Calculations with PBE+D3(BJ) in GPAW are used to find the pressure that brings the band gap of SrSe (rock salt) to 1.88 eV, within 0.01 eV. The geometries used here had been relaxed with PBEsol. Calculations are available only at the following settings: 0, 2, 4 and 6 GPa.

At 0 GPa, the first run yields 2.16 eV. Because the first setting lay at the limit of the range and the value came out too high, only one side is left to search. The run at 4 GPa gives 1.97 eV.

A straight line through the two latest runs gives about 5.9 GPa. Rounded to the nearest setting, 6 GPa, the run yields 1.88 eV. With this value inside the tolerance, the search is complete after three runs.